At which thickness of a film with (10-10) faces does the ionisation energy of InP (wurtzite) reach 5.282 eV, within 0.004 eV? This is determined here through LDA calculations in VASP 6.6.1. Results can be obtained at 3.6, 7.1, 10.7 and 14.2 Å. Intermediate or additional settings are not available.

The first run, at 7.1 Å, gives 5.328 eV.

A second run is needed to find the direction, the first value being too high. It is made at 14.2 Å and gives 5.280 eV.

The target is thereby reached within the tolerance, which ends the search after a total of two runs.